Among 10 films with (110) faces that contain phosphorus, I searched for the one whose work function is 4.847 eV, with a tolerance of 0.070 eV. I calculated the work function for each candidate in turn using PBEsol in the unnamed plane-wave code.

For each candidate, the mean nearest-neighbour distance is known from earlier calculations, as shown in the following table.

| candidate | crystal structure | film | mean nearest-neighbour distance (Å) |
|---|---|---|---|
| Al3SbP2(110) | – | 12 Å, Sb at the surface | 2.39 |
| La3PTe2(110) | I4/mmm | 12.7 Å | 2.94 |
| Zr6AsP2N3(110) | – | 8 Å, P at the surface | 2.33 |
| Ga5P3N2(110) | – | 10 Å, N at the surface | 2.13 |
| Ga5Sb2P3(110) | – | 10 Å, Sb at the surface | 2.37 |
| CuP2(110) | P2_1/c | 10.6 Å | 2.22 |
| WP2(110) | C2/m | 8.7 Å | 2.37 |
| NbP(110) | I4_1md | 7.0 Å | 2.45 |
| LaIrP(110) | I4_1md | 5.8 Å | 2.50 |
| Ti10Ta5Bi3P2(110) | – | 12 Å, P at the surface | 2.74 |

For films with (110) faces that contain phosphorus, earlier results suggest that the work function is mostly smaller when the mean nearest-neighbour distance is larger. I used this rule to pick candidates.

I started with NbP(110), which gave 3.990 eV. To bring the result up, I went to CuP2(110), which has a smaller mean nearest-neighbour distance (2.22 Å). Its result was 4.716 eV. The straight line through the two most recent results meets the target at a mean nearest-neighbour distance of about 2.18 Å. The nearest candidate still left was Ga5P3N2(110) (2.13 Å), which gave 4.942 eV. In the end, the search gave no crystal in the range I needed. My results and the search rule placed the wanted mean nearest-neighbour distance between 2.13 Å and 2.22 Å, and none of the candidates still open to me has a value there. The nearest result I obtained belongs to Ga5P3N2(110), with 4.942 eV.